Task: among 13 crystals that contain manganese, find one with a maximum zone-centre phonon frequency without LO shift of 173 cm⁻¹ ± 10 cm⁻¹. Candidates are calculated one by one with PET-OMat-S in UPET.

From earlier calculations, the volume per atom is available for every candidate. These values are tabulated below.

| candidate | volume per atom (Å³) |
|---|---|
| ZrMnCu2 (P4mm) | 15.242 |
| MnAlCoSn (F-43m) | 15.184 |
| MnFe4Ni3Pt2 (P4mm) | 12.374 |
| MnFe2CoPd2 (P2/m) | 13.511 |
| MnAgO2 (P6_3/mmc) | 13.007 |
| MnGaNiSn (F-43m) | 16.174 |
| MnNiPt (P3m1) | 13.624 |
| Mn2ReSi (Heusler) | 11.915 |
| VMnAl2B2 (Amm2) | 10.570 |
| Mn7Co (Im-3m) | 11.447 |
| MnCo2RuSn2 (P-3m1) | 14.776 |
| SrMnNO2 (P4/mmm) | 12.159 |
| Mn2CoNi4Pt (Pmm2) | 11.903 |

Among crystals that contain manganese, earlier results indicate that a larger volume per atom mostly goes with a lower maximum zone-centre phonon frequency without LO shift. The choice of candidates was guided by this.

First run, Mn2ReSi: maximum zone-centre phonon frequency without LO shift 305 cm⁻¹.

The value exceeds the target. A larger volume per atom is chosen, that of MnAgO2 (13.007 Å³), giving 554 cm⁻¹.

MnAgO2 does not follow the rule of thumb: its result moved away from the target. Factors besides the volume per atom matter. Search continued. To bring the value down, MnGaNiSn is calculated (volume per atom 16.174 Å³, larger): 167 cm⁻¹.

This crystal is the one sought, and the search ends here.